The aim is to find the share of Ga replaced by In at which AlGa3O6 (R3) has a density of 6.332 g/cm³, to within 0.040 g/cm³. The runs use PBE in VASP. Only the settings 0, 33.3, 66.7 and 100 % are available, so the search is limited to these values.

The first run, at 33.3 %, gives 6.004 g/cm³. That is too low. One run does not show which way to go, so a second run follows at 100 %. It gives 6.485 g/cm³. The linear estimate from the last two runs puts the target near 79 %. We run at 66.7 %, the closest setting available, and get 6.353 g/cm³. The result matches the target within the tolerance, so we stop here.

The runs described above are summarized below in the order they were performed.

| share replaced (%) | density (g/cm³) |
|---|---|
| 33.3 | 6.004 |
| 100 | 6.485 |
| 66.7 | 6.353 |